For WPb2 (P6_222), the lattice parameter c is to be brought to 7.5701 Å, within 0.0009 Å, by choice of pressure. Each run is a calculation with PET-OMAD-S in UPET 0.3.1. The calculations are restricted to the settings 0, 0.5, 1 and 1.5 GPa.

First run: 0 GPa, result 7.5823 Å.

The last result is too high, and pressure usually shortens the lattice parameters. Accordingly, 0.5 GPa is tried next. It yields 7.5762 Å.

From the last two runs, a straight line puts the target near 1.00 GPa. Taking the closest setting, 1 GPa, gives 7.5701 Å.

The result lies within the tolerance, and the search stops here, after three runs.